### Finding a crystal with a given density of states near the Fermi level among films that contain cobalt

To find which of 14 films that contain cobalt reaches a density of states near the Fermi level of 0.42 states/eV per atom within 0.03 states/eV per atom, candidates are calculated in turn with PBE in VASP. Previous calculations supply the mean nearest-neighbour distance of all candidates, as shown in the table below.

\begin{tabular}{lrrr}
\hline
candidate & crystal structure & film & mean nearest-neighbour distance (Å) \\
\hline
MnCoNiPd(110) & Pmm2 & 4.3 Å & 2.444 \\
Co2Pd(10-10) & CdI2 type & 9.1 Å & 2.435 \\
AlCo2Cu2(001) & I4/mmm & 14.6 Å & 2.459 \\
AlGa2Co3(110) & – & 12 Å, Al at the surface & 2.454 \\
Co3NiCu(010) & Imm2 & 3.5 Å & 2.381 \\
Fe2Co(001) & – & 12 Å, Fe at the surface & 2.431 \\
CoIrSi4(101) & P4/mmm & 6.4 Å & 2.311 \\
CoRu(10-10) & P-3m1 & 9.2 Å & 2.481 \\
CoNi2IrSi4(010) & – & 12 Å, Co at the surface & 2.300 \\
TiGaCo2(110) & – & 8 Å, Ga at the surface & 2.474 \\
Al4CoRh(11-20) & R-3m & 4.1 Å & 2.366 \\
SrCoNiAs2(100) & I-4m2 & 4.0 Å & 2.421 \\
CoSbO4(100) & I-4m2 & 5.9 Å & 1.900 \\
CoNiSi2(100) & Pmn2\_1 & 6.3 Å & 2.228 \\
\hline
\end{tabular}

Previous work on films that contain cobalt indicates that a larger mean nearest-neighbour distance usually accompanies a higher density of states near the Fermi level. This relation helps decide which candidate to try next. We begin with TiGaCo2(110), for which the calculation gives 0.70 states/eV per atom. The result lies above the target, so the next choice is CoIrSi4(101), with a smaller mean nearest-neighbour distance of 2.311 Å. This gives 0.49 states/eV per atom. A straight line through the last two results puts the target at a mean nearest-neighbour distance of about 2.257 Å. Of the candidates left, CoNiSi2(100) (2.228 Å) comes nearest, and it gave 0.52 states/eV per atom. Against the rule of thumb, CoNiSi2(100) gave a value further from the target. The mean nearest-neighbour distance alone does not decide the outcome, and the search goes on. To bring the value down toward the target, we move to a smaller mean nearest-neighbour distance with CoSbO4(100), whose mean nearest-neighbour distance is 1.900 Å. Its result is 0.41 states/eV per atom. Its result matches the target of 0.42 states/eV per atom within the tolerance, so the search stops after four runs with this crystal.